At which biaxial strain in the (010) plane does the volume per atom of Sc3Al3In2N8 (Cm) reach 11.036 Å³, within 0.010 Å³? I ran PET-OMat-S calculations in UPET 0.3.1 to find out. Calculations were possible at 0, +0.75, +1.5 and +2.25 %, and at no other settings.

The first calculation, at 0 %, gives 10.852 Å³.

Stretching a crystal usually gives it more volume. Given that the value is too low, +1.5 % is the sensible next setting, and it gives 11.033 Å³.

That meets the target of 11.036 Å³ within the tolerance. The search is finished.